Tuning the strain normal to the plane of Fe5Si3 (P6_3/mcm) by biaxial strain in the (0001) plane

This memo records a search for the biaxial strain in the (0001) plane at which Fe5Si3 (P6_3/mcm) reaches a strain normal to the plane of 1.2 %, give or take 0.1 %. All runs use PBE in VASP. I can run the calculation at -2, -1, +1 and +2 % and at no other setting.

The first run, at +1 %, gives -0.5 %. It is known that a crystal that is stretched in a plane usually gets thinner across it. The value I have is too low, so I stepped to -2 % on the appropriate side and obtained 1.2 %. This is close enough to the target of 1.2 %, and the search ends after two runs.